Runs in VASP with PBEsol are used to find the share of Zn replaced by Cd at which the lattice parameter a of ZnTe (zinc blende) comes to 6.4816 Å, to within 0.0200 Å. The choice is restricted to 0, 25, 50, 75 and 100 %.

The first run, at 75 %, gives 6.3861 Å. This falls short, but a single run gives no direction. A second run, at 100 %, gives 6.4926 Å.

This is close enough, and the search ends. Interpolated between runs, the value would be exactly 6.4816 Å at about 97.4 %.